This search varies the thickness of a film with (110) faces for GaP (zinc blende) until its band gap comes within 0.040 eV of 1.720 eV. Each run uses HSE06@PBE in GPAW 26.7.0. Structure relaxation precedes these calculations and uses PBEsol. Runs are possible only at 5.8, 9.6, 13.5 and 17.3 Å.

Starting at 5.8 Å, the calculation returns 0.996 eV. The opening run takes an extreme setting. Its value comes out too low, so only the settings on one side stay in play. Next is 13.5 Å, which gives 1.595 eV.

The last step helped but did not go far enough. We push on to 17.3 Å, which gives 1.706 eV. The result is close enough to the target of 1.720 eV. The search stops here.